We determine, with PET-MAD-S 1.6 in UPET, the share of Zn replaced by Mg at which Zn5Cd3Se3S5 (Cm) attains a Young's modulus of 48.40 GPa to within 0.50 GPa. The accessible settings are restricted to 20, 60, 80 and 100 %.

Starting at 60 % gives 53.42 GPa.

Since the result is too high and a single run fixes no direction, 100 % is tried next and gives 48.12 GPa.

With this result within tolerance, the search for 48.40 GPa ends.

By interpolation, the value 48.40 GPa itself corresponds to about 97.9 %.